Which of 14 films that contain gallium has a minimum direct gap of 1.56 eV, within 0.07 eV? To answer this, the minimum direct gap is computed with PBEsol, using VASP, for one candidate at a time. Values of the mean nearest-neighbour distance for the candidates are known from earlier calculations and are collected below.

```
candidate,crystal structure,film,mean nearest-neighbour distance (Å)
Ga2SiGeO7(010),Cm,12.4 Å,1.7297
GaIn2P3(100),Imm2,6.1 Å,2.4115
Ga2In2Sb3As(11-20),–,"9 Å, As at the surface",2.5902
Ga5Sb4As(010),Cm,8.5 Å,2.5611
AlGaSbAs(11-20),P3m1,6.3 Å,2.4992
AlGaO3(11-20),R3m,6.2 Å,1.8285
ScGaHgO4(11-20),R3m,8.3 Å,1.9838
Ga3InAs2P2(010),Cm,8.0 Å,2.3850
Al2Ga3Sb5(11-20),R3m,4.3 Å,2.6134
Al2Ga3SbAs3N3(10-10),P31m,5.1 Å,2.0765
AlGaS3(010),Cc,12.8 Å,2.2297
GaIn3P4(010),Cm,4.1 Å,2.3893
Ga3As2P(11-20),P3m1,3.9 Å,2.3468
GaIn2Sb3(010),Imm2,13.5 Å,2.7162
```

Earlier results for films that contain gallium show that those with a larger mean nearest-neighbour distance mostly have a smaller minimum direct gap. This guides the choice of candidates. For the first candidate, Al2Ga3SbAs3N3(10-10), the calculated minimum direct gap is 0.71 eV. Since the result is below the target, a crystal with a smaller mean nearest-neighbour distance is chosen next. This is Ga2SiGeO7(010), whose mean nearest-neighbour distance is 1.7297 Å, and its result is 2.88 eV. From the last two results, a linear estimate puts the target at a mean nearest-neighbour distance of about 1.9407 Å. The best match among the remaining candidates is ScGaHgO4(11-20), with 1.9838 Å. It gives 1.55 eV. That result is within the tolerance, so this is the crystal that was sought.